**Finding the thickness of a film with (11-20) faces that gives Ga4As3P (R3m) a chosen ionisation energy**

At which thickness of a film with (11-20) faces does the ionisation energy of Ga4As3P (R3m) reach 5.32 eV, within 0.02 eV? Calculations with PBE in Quantum ESPRESSO 7.5 answer this. Runs can be made at 4, 6, 8 and 10.1 Å only.

At 10.1 Å, the first result is 5.00 eV.

A result that is too low at an extreme setting leaves settings on one side only. The search therefore continued with 6 Å. This run gave 5.10 eV.

The last step went the right way but not far enough. The next run is at 4 Å, further on. It gives 5.31 eV.

This is within the tolerance, and the search ended.